### Which of the crystals that contain indium has the wanted entropy at 298 K

The search covers 8 crystals that contain indium and seeks an entropy at 298 K of 15.7 J/(K·mol of atoms), within 0.8 J/(K·mol of atoms). Each step is one PET-OMAD-S calculation in UPET.

The mean atomic mass of each candidate is already known:

```
candidate           mean atomic mass (u)
GaIn3N4 (P-4m2)                     58.8
Sc2InN3 (I4/mmm)                    41.1
InCu3Rh2O6 (C2/m)                   50.6
GaIn3As4 (P-4m2)                    89.2
In3As2P (I-4m2)                     87.5
InHO2 (Pmn2_1)                      37.0
InAs (zinc blende)                  94.9
Al2GaInP4 (P-42m)                   45.3
```

The choice uses a trend from earlier results for crystals that contain indium: where the mean atomic mass is higher, the entropy at 298 K is mostly higher.

1. The search starts with GaIn3N4, which gives 21.7 J/(K·mol of atoms).
2. Since the value is too high, the next candidate has a lower mean atomic mass: Al2GaInP4, with 45.3 u. Result: 26.0 J/(K·mol of atoms).
3. Al2GaInP4 moved the result away from the target, against the rule of thumb. So mean atomic mass is not all that counts. The search continues. Since the value is too high, the next candidate has a lower mean atomic mass: InHO2, with 37.0 u. Result: 15.4 J/(K·mol of atoms).

That is the crystal we were looking for, found after three runs.